For TaVN2 (P4/mmm), the aim is a Fermi velocity of 4.879 ×10⁵ m/s, within 0.008 ×10⁵ m/s, by adjusting the pressure. Each run is calculated with r2SCAN+rVV10 in VASP. All structures used here had previously been relaxed with PBEsol. Calculations are available only at 0, 2.5, 5 and 10 GPa.

At 0 GPa, the first run yields 4.860 ×10⁵ m/s. The first run, at the extreme end of the available settings, gives a value below the target, so only the settings on one side remain. The next is 2.5 GPa, which gives 4.902 ×10⁵ m/s. The search ends without a match. The settings 0 GPa and 2.5 GPa are neighbours whose results bracket the target of 4.879 ×10⁵ m/s, though both miss the tolerance. The closest result is that of 0 GPa, at 4.860 ×10⁵ m/s, and a linear estimate puts the target at about 1.1 GPa.